### A target band gap among crystals that contain oxygen

Among 10 crystals that contain oxygen, we look for one with a band gap of 4.06 eV within 0.30 eV. LDA calculations in GPAW handle one candidate after the other. We take the crystal structures from relaxations carried out with PBEsol. Below, we list the mean atomic mass that is already known for each candidate.

| candidate | structure | mean atomic mass (u) |
|---|---|---|
| BeSO4 | I-4 | 17.5 |
| Al3InO6 | R3 | 29.2 |
| WO3 | P-42_1m | 58.0 |
| In2GeSnO6 | R3 | 51.7 |
| Sr2HfPbO6 | Pmm2 | 65.7 |
| BaMoP2O8 | C2/m | 35.3 |
| TiO2 | P4_12_12 | 26.6 |
| BeO | P4_2/mnm | 12.5 |
| NbBiO4 | P-4m2 | 61.0 |
| ZnMoO3 | R-3 | 41.9 |

In earlier results, crystals that contain oxygen whose mean atomic mass is higher mostly show a band gap that is smaller. The choice of candidates relies on this.

1. We start with BeO, whose band gap comes out as 7.20 eV.
2. Too high, so we choose BaMoP2O8, whose mean atomic mass is higher at 35.3 u. Its result is 0.00 eV.
3. A linear estimate through the last two results gives a mean atomic mass of about 22.4 u for the target. TiO2, at 26.6 u, comes closest among those left and yields 3.13 eV.
4. That is too low, so the next candidate has a lower mean atomic mass: BeSO4, at 17.5 u. It gives 6.84 eV.

The results so far and the search rule suggest that the wanted crystal should have a mean atomic mass between 17.5 u and 26.6 u. No untried candidate falls in this range, so the search stops here. Across four runs, the closest value is 3.13 eV, for TiO2.